This entry records a search for the thickness of a film with (110) faces at which InAs (zinc blende) attains a minimum direct gap of 0.6 eV to within 0.1 eV, using WC in PySCF 2.15.1. Atomic positions and cells were taken from a prior relaxation with r2SCAN. Calculations for this entry are available only at 4.3, 6.5, 8.6 and 10.8 Å.

The first run, at 4.3 Å, gives 1.6 eV. Too high at the extreme setting, so the next run moves inward. At 8.6 Å the result is 0.8 eV. Since the target has not yet been reached, the search continues in the same direction to 10.8 Å, where the result is 0.6 eV. This result lies within the tolerance, and the search ends.